Which biaxial strain in the (001) plane gives Mo2N (I4_1/amd) a density of 9.310 g/cm³ within 0.007 g/cm³? Calculations with CHGNet 0.3.0 in the chgnet package answer this. Calculations are available only at -2.4, -1.2, 0, +1.2 and +2.4 %.

The first run, at 0 %, gives 9.345 g/cm³. The current value is too high. It is known that stretching a crystal usually lowers its density. Accordingly, +2.4 % comes next and yields 9.245 g/cm³.

A straight line through the last two runs reaches the target at about +0.8 %. The nearest available setting is +1.2 %, which gives 9.312 g/cm³. That matches the target of 9.310 g/cm³ within the tolerance, and the search stops here.

The table gives every run in the order of execution.

```json
[
  {"strain (%)": 0, "density (g/cm³)": 9.345},
  {"strain (%)": 2.4, "density (g/cm³)": 9.245},
  {"strain (%)": 1.2, "density (g/cm³)": 9.312}
]
```